Using PBE in the unnamed plane-wave code, runs on Mg2Ge (antifluorite) are made at several values of biaxial strain in the plane normal to [001] until the pressure comes to 0.54 GPa, within 0.20 GPa. Only the settings -3, -2.5, -2, -1.5, -1, -0.5, +0.5, +1, +1.5 and +2 % were available for the calculations.

At −1.5 %, the result was 1.27 GPa.

Since the value so far is too high and stretching a crystal lowers the pressure in it, the search continued with −0.5 %. This run gave 0.41 GPa.

The target is thus met within the tolerance, and the search concludes.

Interpolation between the runs places exactly 0.54 GPa near −0.651 %.